# Share of Na replaced by Li as a means of setting the mean nearest-neighbour distance of Na2CO3 (C2/m)

Using Quantum ESPRESSO 7.5 at the PBEsol level, we search for the share of Na replaced by Li at which Na2CO3 (C2/m) attains a mean nearest-neighbour distance of 1.596 Å, to within 0.006 Å. No settings other than 0, 25, 50, 75 and 100 % were included in the calculations.

Starting at 50 %, we obtain 1.583 Å. The value is too low. Since one run alone does not show which way to proceed, a further run is made at 25 %, which yields 1.614 Å. The target of 1.596 Å is bracketed by the neighbouring settings 25 % and 50 %, but both results lie outside the tolerance. The best available setting is 50 %, which gives 1.583 Å, and a straight-line interpolation puts the target at approximately 40 %.